The aim is to find the share of Sb replaced by As at which the Debye temperature of GaSb (zinc blende) reaches 279 K, within 3 K. Calculations with PET-OMat-S in UPET are used. Only the settings 0, 25, 50, 75 and 100 % are accessible to the calculations.

The first run, at 75 %, gives 295 K. The result exceeds the target, but one run cannot show the direction. A second run, at 25 %, yields 258 K. The last two runs, joined by a straight line, point to about 53 %. The nearest setting, 50 %, gives 278 K. With the target of 279 K met within tolerance, no further run is needed. The search took three runs.